## The uniaxial stress of NaCoO2 (R-3m) as a function of strain along [1-100] under uniaxial stress

The question here concerns NaCoO2 (R-3m): for what strain along [1-100] under uniaxial stress is its uniaxial stress equal to 3.00 GPa, within 0.30 GPa? I address it with PBEsol, as implemented in VASP 6.6.1. The available data are limited to the settings -1, -0.5, +0.5 and +1 %.

The run at -1 %, with which I began, gives -2.82 GPa.

The search has so far produced a value that is too low. As more stretching needs more tensile stress, the setting to try next is +0.5 %. Its result is 1.42 GPa.

From the last two runs, a linear estimate puts the target at roughly +1.06 %. At +1 %, the nearest available setting, the result is 2.80 GPa.

This meets the target of 3.00 GPa within the tolerance, which concludes the search.

The following table gathers the runs described above in the order in which they were made.

<table>
<tr><th>strain (%)</th><th>uniaxial stress (GPa)</th></tr>
<tr><td>-1</td><td>-2.82</td></tr>
<tr><td>0.5</td><td>1.42</td></tr>
<tr><td>1</td><td>2.80</td></tr>
</table>